Target: a volume per atom of 11.86 Å³ for Ba2VMnO6 (Pmm2), within 0.04 Å³. Setting varied: biaxial strain in the (001) plane. Method: PBEsol in the unnamed plane-wave code. The data set covers -3, -1.5, 0, +1.5 and +3 % and no other settings.

We start at 0 %. This gives 12.07 Å³.

Because stretching a crystal usually gives it more volume, a value that is too high calls for a move to −1.5 %. The run with −1.5 % gives 11.84 Å³.

The target is met within the tolerance. The search ends after two runs.

The runs can be interpolated. This puts exactly 11.86 Å³ at about −1.37 %.